Finding a crystal with a given electron affinity among films that contain carbon

Take 9 films that contain carbon. We look for an electron affinity of 4.55 eV, with a tolerance of 0.08 eV. We calculate one crystal after another with PBEsol in VASP.

Earlier calculations already give the band gap for each candidate. The table shows them.

```
candidate         crystal structure                    film  band gap (eV)
Si3GeSnC3(11-20)                R3m                   6.7 Å            0.3
HfSiC2(11-20)                  P3m1                  10.1 Å            1.4
Ag2CO3(001)                  P2_1/m                   4.9 Å            1.5
PbCO3(010)                     Pnma                   7.7 Å            3.6
K4C4S3N4O(010)                    –  13 Å, O at the surface            4.3
SiGe5C2(11-20)                 P3m1                   3.6 Å            0.4
ZnSiCS(11-20)                     –   8 Å, S at the surface            0.7
Si3GeC2(100)                   Imm2                   8.0 Å            0.2
CaC2(010)                      C2/c                   6.1 Å            1.7
```

For films that contain carbon, a larger band gap mostly goes with a smaller electron affinity. That is what earlier results show. So it guides which candidate we pick.

Take HfSiC2(11-20) first. It gives 2.49 eV. Below target. We go to Si3GeC2(100), with its smaller band gap of 0.2 eV, and get 5.00 eV. The last two results define a straight line. That line reaches the target near a band gap of 0.4 eV. So we take SiGe5C2(11-20), at 0.4 eV, and get 4.24 eV. The value is below the target. Next comes a crystal with a smaller band gap: Si3GeSnC3(11-20), at 0.3 eV. Its result is 4.35 eV. Let me write down the range: 0.2 eV to 0.3 eV. That is where the band gap of the crystal we want should fall, given the rule and the results so far. Next to it go the untried candidates. None of them fits inside the range. The search closes after four runs, with Si3GeSnC3(11-20) nearest at 4.35 eV.